Using LAMMPS 22 Jul 2025 with EAM, we calculate the minimum optical phonon frequency of 11 crystals of space group P-4m2 one by one until one comes to 110.23 cm⁻¹, within 2.00 cm⁻¹.

The table below lists the mean atomic mass of each candidate, which is already known:

| candidate | mean atomic mass (u) |
|---|---|
| FeCo3Ni3Pt | 75 |
| Fe2Ni3Pt3 | 109 |
| FeCo2Ni4Pt | 75 |
| Fe2Co3Au3 | 110 |
| Fe2Co3Cu3 | 60 |
| Co2Ni3Cu3 | 61 |
| Fe2Co3Pd3 | 76 |
| TiFeNi3Pt3 | 108 |
| TaW7 | 183 |
| FeCo3Ni3Pd | 64 |
| Fe2Ni3Au3 | 110 |

Among crystals of space group P-4m2, a higher mean atomic mass has mostly gone with a lower minimum optical phonon frequency in earlier results, and the search uses this as a guide.

First, Fe2Co3Au3: the result is 75.83 cm⁻¹. This is too low, so the next candidate has a lower mean atomic mass: Fe2Co3Cu3, with 60 u. It gives 133.80 cm⁻¹. A linear estimate from the last two results gives a mean atomic mass of about 80 u. The closest remaining candidate is Fe2Co3Pd3, at 76 u, which yields 109.81 cm⁻¹. That meets the target of 110.23 cm⁻¹ within the tolerance. The search ends here, after three runs.